Among 10 crystals of space group Pm-3n, a crystal with a density of 3.3 g/cm³, within 0.7 g/cm³, was sought by calculating the density of one candidate after another with LDA in VASP 6.6.1. The candidates are listed below together with their known mean atomic masses.

```
candidate  mean atomic mass (u)
Pd                       106.42
Nb3Sb                    100.12
Pb                       207.20
Pt                       195.08
CaPd3O4                   52.92
Zn                        65.38
Os                       190.23
Ca                        40.08
Ta3Sb                    166.15
Ni                        58.69
```

Among crystals of space group Pm-3n, a higher mean atomic mass has in earlier results mostly gone with a higher density, which served as a guide in choosing the next candidate.

The first candidate is Nb3Sb, whose density comes out as 9.4 g/cm³.

The result lies above the target, and the search moves to a lower mean atomic mass. For Ca (40.08 u) the calculation yields 1.7 g/cm³.

The straight line connecting the two most recent results reaches the target at a mean atomic mass of about 52.56 u, so CaPd3O4, with 52.92 u, is calculated next. It gives 7.7 g/cm³.

The search ended without a match. Taken together, the results and the rule that guided the search place the sought crystal at a mean atomic mass between 40.08 u and 52.92 u, yet none of the remaining candidates falls within that interval. The closest value obtained was that of Ca, at 1.7 g/cm³.